# The shear modulus of crystals of space group Cmmm that contain silicon: a search for a given value

Calculations with MACE-MPA-0 in MACE 0.3.16 were made, one candidate at a time, to find which of 11 crystals of space group Cmmm that contain silicon reached a shear modulus of 32 GPa, within 4 GPa. Earlier calculations had provided the volume per atom for every candidate. These values are given in the following table.

```
candidate   volume per atom (Å³)
SiGe2SnO8                   9.94
HfSiSn2O8                  11.37
VW3Si8                     13.37
Co2IrRuSi8                 14.08
ZrNbNi4Si4                 13.28
SnSiO4                     10.21
TiSiO4                      9.26
ZrSiO4                     10.55
HfSiO4                     10.19
SiGeS2O2                   13.52
Zr2NbSiO8                  11.58
```

Earlier results for crystals of space group Cmmm that contain silicon showed that those with a larger volume per atom mostly had a lower shear modulus, and this guided the choice of candidates.

1. Starting with HfSiO4, the shear modulus was found to be 130 GPa.
2. To bring the value down, the search moved to a larger volume per atom: SiGeS2O2, with 13.52 Å³, gave 58 GPa.
3. Since the result was too high, the next candidate was chosen with a larger volume per atom. This was Co2IrRuSi8 (14.08 Å³), which gave 34 GPa.

This crystal therefore matched the target of 32 GPa, and the search was complete after three runs.